The task is to find, among 9 films that contain magnesium, one whose surface energy is 0.25 J/m² within 0.05 J/m². Candidates are calculated one by one with PET-OMAD-S, using UPET 0.3.1.

For every candidate the mean nearest-neighbour distance is already known from earlier calculations. The table below collects these values.

```
candidate         crystal structure    film  mean nearest-neighbour distance (Å)
MgS2(11-20)                    R-3m   9.8 Å                                2.228
Mg2SiSnN4(100)                  I-4   7.1 Å                                1.855
Mg2ZnTe2S(11-20)               P3m1   6.5 Å                                2.519
Mg2Sn2As3(11-20)                R3m   6.1 Å                                2.659
MgHgTe2(110)                  I-42d  11.4 Å                                2.760
MgHg4Te5(100)                 I-4m2   9.2 Å                                2.763
Mg2C(110)              antifluorite   7.7 Å                                2.267
MgF2(001)                      Pa-3  10.0 Å                                1.964
MgHg2SeS2(11-20)               P3m1   6.3 Å                                2.473
```

Previous results for films that contain magnesium indicate that a larger mean nearest-neighbour distance mostly comes with a lower surface energy. Candidates are chosen with this in mind.

A first calculation, for Mg2Sn2As3(11-20), yields a surface energy of 0.55 J/m².

Being too high, the value points to a larger mean nearest-neighbour distance. Accordingly, MgHg4Te5(100) (2.763 Å) is calculated next, giving 0.18 J/m².

A straight line through the last two results puts the target at a mean nearest-neighbour distance of about 2.743 Å. Of the crystals left, MgHgTe2(110) comes nearest, at 2.760 Å, and gives 0.24 J/m².

With this result inside the tolerance, the search among the crystals stops here.